Adjustment of strain along the line at right angles to a shortest lattice vector under uniaxial stress to meet an ionisation energy specification for ZrHfSe4 (single layer)

Target: an ionisation energy of 5.508 eV for ZrHfSe4 (single layer), within 0.002 eV. The setting varied is strain along the line at right angles to a shortest lattice vector under uniaxial stress, and the ionisation energy is calculated with PBEsol using VASP 6.6.1. Only the following settings can be checked: -2.4, -1.2, 0, +1.2 and +2.4 %.

Starting at −1.2 % yields 5.391 eV.

The result falls short of the target, and a single run cannot tell which way to move. At +1.2 %, the second run gives 5.507 eV.

The result meets the target (5.508 eV) within tolerance. Search complete.